At which volume per atom does the pressure of TiC (rock salt) reach -11.1 GPa, within 1.0 GPa? This question is answered by calculations with PBE+D3(BJ) in VASP. Each run must use one of the following settings: 9.752, 9.874, 9.876, 10.134, 10.158, 10.361 and 10.767 Å³.

The run at 10.158 Å³ serves as a starting point and gives -7.0 GPa.
The value obtained so far is too high. Since a smaller volume means a higher pressure, the next run uses 10.361 Å³, which gives -11.3 GPa.
The result falls within the tolerance, and the search stops after two runs.